Finding a crystal with a given ionisation energy among films that contain nitrogen

Using HSE06@PBE in GPAW, we calculate the ionisation energy of 11 films that contain nitrogen one at a time until we find one that reaches 7.16 eV within 0.10 eV. The crystal structures used here had been relaxed beforehand with PBE.

The table below gives the band gap of every candidate, taken from earlier calculations.

```
candidate       crystal structure    film  band gap (eV)
Al5P4N(100)                  Imm2   5.6 Å          1.172
LiZnN(110)           half-Heusler  10.4 Å          1.502
NbN(110)                   I4_1md   7.2 Å          0.451
MgGeN2(11-20)                P3m1   9.7 Å          1.856
Ca3BN3(110)                P4/mmm  12.6 Å          1.728
GaInN2(110)                 I-42d   5.1 Å          1.491
LiNO2(010)                   Imm2  12.9 Å          3.815
AlIn5N6(10-10)               P31m  10.5 Å          1.340
Ga3AlN4(11-20)               P3m1   6.4 Å          3.157
LiSi2N3(110)               Cmc2_1  13.8 Å          5.036
BN(11-20)                wurtzite   3.8 Å          3.576
```

Our choice is guided by earlier results for films that contain nitrogen, in which a larger band gap mostly went along with a higher ionisation energy.

We start with LiNO2(010), whose ionisation energy comes out as 8.31 eV. As the last result is too high, we pick Ga3AlN4(11-20), whose band gap of 3.157 eV is smaller, and find 6.75 eV. The straight line through the two most recent results reaches the target at a band gap of about 3.330 eV. Choosing the nearest remaining crystal, BN(11-20) with 3.576 eV, we find 7.09 eV. With 7.09 eV, BN(11-20) meets the target of 7.16 eV, after three runs in all.